We searched for the biaxial strain in the (110) plane that brought the volume per atom of Hf2Ti3CN4 (I4mm) to 10.47 Å³, within 0.02 Å³, using CHGNet 0.3.0 calculations performed with the chgnet package. The grid of settings comprised -3, -2, -1 and 0 % only.

The search began at 0 %, where the value was 10.66 Å³. The run so far had given a value that was too high. The next setting, -2 %, was taken on the side indicated because stretching a crystal usually gives it more volume. It yielded 10.46 Å³. This agreed with the target of 10.47 Å³ within the tolerance, and no more runs were needed after two runs.